# Candidates from crystals that contain magnesium with a prescribed minimum direct gap

Which of 13 crystals that contain magnesium has a minimum direct gap of 2.2 eV within 0.1 eV? To answer this, candidates were calculated one after another using PBEsol as implemented in the unnamed plane-wave code.

The following table lists, for each candidate, the formation energy established in earlier calculations.

<table>
<tr><th>candidate</th><th>structure</th><th>formation energy (eV/atom)</th></tr>
<tr><td>Sr2MgMoO6</td><td>I4/m</td><td>-2.73</td></tr>
<tr><td>MgSb2O6</td><td>C2/m</td><td>-1.62</td></tr>
<tr><td>MgZn2Te3</td><td>P3m1</td><td>-0.52</td></tr>
<tr><td>Ba2MgTeO6</td><td>Fm-3m</td><td>-2.38</td></tr>
<tr><td>Mg2ZrTiO6</td><td>I4mm</td><td>-2.81</td></tr>
<tr><td>La2MgTiO6</td><td>R-3</td><td>-3.34</td></tr>
<tr><td>CaMgSi2O6</td><td>C2/c</td><td>-3.01</td></tr>
<tr><td>Mg2Ni3O8</td><td>P6_3mc</td><td>-1.35</td></tr>
<tr><td>Mg3In2O5F2</td><td>I4/mmm</td><td>-1.96</td></tr>
<tr><td>MgZnH3F</td><td>Amm2</td><td>-0.74</td></tr>
<tr><td>Mg2Cd2Te3Se</td><td>C2</td><td>-0.67</td></tr>
<tr><td>Mg2Cd2HgTe5</td><td>R3m</td><td>-0.51</td></tr>
<tr><td>Ca3MgC4N8</td><td>R-3m</td><td>-0.85</td></tr>
</table>

Previous results for crystals that contain magnesium show a general tendency for the minimum direct gap to be smaller when the formation energy is higher, and candidates were chosen with this in mind. For MgZn2Te3, taken first, the result is 1.3 eV. The value lies below the target. The next candidate, Mg2Ni3O8, has a lower formation energy of -1.35 eV/atom and yields 0.4 eV. Contrary to the expected trend, Mg2Ni3O8 moves the result away from the target, so the formation energy cannot be the sole guide. Being below the target, this result points to a lower formation energy. Sr2MgMoO6, with -2.73 eV/atom, was therefore calculated next and gives 2.3 eV. This crystal is therefore the one sought, and the search ends here.